Here's the question: at which biaxial strain in the (0001) plane does the density of Ti2AlN (P6_3/mmc) reach 4.328 g/cm³, to within 0.007 g/cm³? We answer it with PBE calculations in VASP 6.6.1. Here the choice is fixed in advance: a run is possible at -2.4, -1.6, -0.8 and 0 % and at no other setting.

Starting with -2.4 %, the result is 4.433 g/cm³. So far the result is too high. We know that stretching a crystal usually lowers its density. That points us to -0.8 %, which comes out at 4.332 g/cm³. Here the result is inside the tolerance, and the search is done after two runs.